Out of 12 crystals of space group Pmn2_1, we look for a crystal whose maximum zone-centre phonon frequency without LO shift comes to 2931 cm⁻¹, allowing 10 cm⁻¹. Its maximum zone-centre phonon frequency without LO shift is computed candidate by candidate with PBE in VASP 6.6.1.

Earlier calculations give the volume per atom of each candidate, and these values are listed in the table below.

```
candidate,volume per atom (Å³)
OsAsP,16.2
ZrTiSi2,16.4
NiIrSi2,13.5
FePCl,15.5
HgCdSe2,30.4
In2AsN,21.8
RuAsP,15.9
LiAgCl2,24.1
MnCdTe2,34.1
PdPtSi2,15.2
Ti2PdPtSi2,15.0
YHO2,11.7
```

Among crystals of space group Pmn2_1, a larger volume per atom has mostly gone together with a lower maximum zone-centre phonon frequency without LO shift in earlier results, and the search uses this to decide which candidate to try.

We start with In2AsN, for which the calculation gives 452 cm⁻¹. Being below the target, the result points toward a smaller volume per atom, so we calculate YHO2 (11.7 Å³) and find 2935 cm⁻¹. This is within the tolerance around the target of 2931 cm⁻¹, so the crystal sought has been found.